# Mean nearest-neighbour distance of GaAlP2 (R3m) as a function of biaxial strain in the (0001) plane

We determine, with PBE calculations in the unnamed plane-wave code, the biaxial strain in the (0001) plane that brings the mean nearest-neighbour distance of GaAlP2 (R3m) to 2.2945 Å within 0.0030 Å. Calculations are available only at -4.5, -3, -1.5 and 0 %.

The search begins at 0 %, with a result of 2.3170 Å. The value so far is too high. Since stretching a crystal usually moves its atoms apart, the next setting is -1.5 %, which gives 2.3024 Å. The last two runs, joined by a straight line, point to about -2.3 %. At -3 %, the nearest available setting, the result is 2.2881 Å. Since 2.2945 Å falls between the results for the neighbouring settings -3 % and -1.5 %, and neither result is within the tolerance, no setting is accepted. The closest is -3 %, with 2.2881 Å. A straight line through both results meets the target at about -2.3 %.

Each run described above appears in the table below, in the order in which it was made.

\begin{tabular}{lr}
\hline
strain (\%) & mean nearest-neighbour distance (Å) \\
\hline
0 & 2.3170 \\
-1.5 & 2.3024 \\
-3 & 2.2881 \\
\hline
\end{tabular}